We wish to identify which of 13 crystals of space group P4mm that contain palladium comes within 0.03 eV/atom of a formation energy of −0.38 eV/atom. Each candidate is calculated separately in Quantum ESPRESSO 7.5 with PBEsol. We start from earlier calculations, which provide the volume per atom of each candidate. The following table summarizes them.

```
candidate	volume per atom (Å³)
HfTiZnPd	16.273
FeCo3Ni3Pd	11.092
Fe2Co3Pd3	12.355
Ni3Pd2Pt3	13.289
BaPd2GeP	19.627
Co3Pd3Sb2	14.058
BaPd2AsP	20.706
AlPd2Ir2As	15.350
ZnCo3PdPt3	13.114
ZnCo3Au3Pd	13.871
MnFeNiPd	12.511
PdPtGe2	15.527
NiPdGe2	14.098
```

It helps to know a trend seen in earlier results for crystals of space group P4mm that contain palladium: a larger volume per atom usually comes with a lower formation energy. We rely on this trend when picking candidates.

1. A first calculation is made for AlPd2Ir2As. The result is −0.30 eV/atom.
2. This is too high, so we next choose a crystal with a larger volume per atom: HfTiZnPd, whose volume per atom is 16.273 Å³. It gives −0.39 eV/atom.

This crystal therefore meets the target of −0.38 eV/atom, and the search is complete. It took two runs.